### Finding the biaxial strain in the (001) plane at which ZrHf2Ti2N5 (Imm2) reaches a target mean nearest-neighbour distance

Using PBEsol in VASP 6.6.1, we searched for the biaxial strain in the (001) plane at which the mean nearest-neighbour distance of ZrHf2Ti2N5 (Imm2) equalled 2.1818 Å within 0.0010 Å. Only 0, +1, +2 and +3 % were open to calculation, so the answer had to be chosen from among these values.

At 0 %, the first calculation gave 2.1665 Å. At this stage the value was too low. It is known that stretching a crystal usually moves its atoms apart. The search therefore continued with +1 %, and the result was 2.1761 Å. From the last two runs, a linear estimate put the target at about +1.6 %. The nearest setting we could use was +2 %. It gave 2.1815 Å. The value was within the tolerance of the target, which ended the search.